Locating the share of Zn replaced by Mg at which Zn3CdSeS3 (R3m) attains a required formation energy

At which share of Zn replaced by Mg does the formation energy of Zn3CdSeS3 (R3m) come to −1.10 eV/atom within 0.02 eV/atom? This was determined from a series of WC calculations performed with SIESTA. Runs are available at 0, 33.3, 66.7 and 100 % and at no other settings.

The initial setting of 100 % results in −1.25 eV/atom. Since the first run was made at an extreme setting and the value obtained was too low, the remaining settings all lie on one side. Of these, 66.7 % is the next, and it gives −1.09 eV/atom.

This meets the target within the tolerance, and the search is therefore complete. Interpolation between the calculated points suggests that exactly −1.10 eV/atom corresponds to approximately 68.8 %.